Wanted is the biaxial strain in the (0001) plane at which the volume per atom of Al2Ga4As3N3 (P3m1) comes to 15.73 Å³, give or take 0.03 Å³. The answer comes from calculations with LDA in CP2K 2026.2. Runs are possible only at -3, -2, -1 and 0 %.

A first calculation at 0 % yields 15.96 Å³. So far the value is too high. It is known that stretching a crystal usually gives it more volume. This points to −2 % as the next setting. The result is 15.55 Å³. A straight line through the last two runs reaches the target near −1.1 %. The nearest available setting is −1 %, which gives 15.75 Å³. This matches the target of 15.73 Å³ within the tolerance. The search stops here.